Finding the right pressure for the change in volume per atom of Ta (bcc)

This search looks for the pressure that gives Ta (bcc) a change in volume per atom of -3.62 %, within 0.10 %. Each run is a calculation with PBEsol in VASP 6.6.1. Runs were possible at a fixed set of values, namely 2, 4, 6 and 8 GPa.

The first run, at 6 GPa, gives -2.75 %.

That is too high. A single run does not show which way to go, so a second run follows at 2 GPa. It gives -0.95 %.

Following a straight line through the last two points leads to about 7.9 GPa. The nearest setting on offer is 8 GPa, and it yields -3.59 %.

This meets the target closely enough, and the search ends.